The aim is to find the share of Te replaced by S at which Cd4Te3Se (Amm2) has a bulk modulus of 58.11 GPa, to within 0.80 GPa. Calculations use r2SCAN in VASP 6.6.1. Only the settings 0, 33.3, 66.7 and 100 % can be used.

First run: 0 %, giving 42.99 GPa. The starting setting was at the edge of the range, and its value is too low. So the search can only move one way. Next is 66.7 %, with a result of 52.55 GPa. The direction was right, the step too short. We continue to 100 % and get 58.51 GPa. The target is met within the tolerance, and the search is complete.